Target: a density of 8.45 g/cm³ for TiFe2Sn (Heusler), within 0.01 g/cm³. I vary the biaxial strain in the (001) plane and calculate with PBE, using VASP 6.6.1. The available settings are -1, -0.5, 0, +0.5 and +1 %, and nothing in between.

At 0 % the result is 8.40 g/cm³. I need to correct a value that is too low. Given that stretching a crystal usually lowers its density, the setting to try is -1 %. It yields 8.51 g/cm³. A straight line through the last two runs reaches the target at about -0.45 %. The nearest setting available is -0.5 %, which gives 8.46 g/cm³. That meets the target of 8.45 g/cm³, and I end the search.

Below are all runs, in the order in which I ran them.

```
strain (%)	density (g/cm³)
0	8.40
-1	8.51
-0.5	8.46
```